### Pressure as a means of setting the minimum direct gap of Zn2CdSe2S (P3m1)

We determine the pressure at which the minimum direct gap of Zn2CdSe2S (P3m1) reaches 1.997 eV to within 0.006 eV, using G0W0@PBE calculations performed with ABINIT 10.8.3. Prior to these calculations, all structures had been relaxed using PBEsol. Runs could be performed exclusively at 0, 0.5, 1 and 1.5 GPa, and no intermediate settings were considered.

An initial calculation at 0 GPa yields 1.946 eV.

A result that is too low at the outermost setting leaves only one direction open. The subsequent run therefore used 0.5 GPa, for which the value was 1.977 eV.

The straight line through the preceding two runs meets the target at roughly 0.82 GPa. At the nearest available setting, 1 GPa, the result is 2.009 eV.

The target of 1.997 eV lies between the results for 0.5 GPa and 1 GPa, which are neighbouring settings, but neither result falls within the tolerance. The closer of the two is 1 GPa, at 2.009 eV. Linear interpolation between them reaches the target at approximately 0.81 GPa.

All runs described above are collected in the table below, in chronological order.

```
pressure (GPa)  minimum direct gap (eV)
0                                 1.946
0.5                               1.977
1                                 2.009
```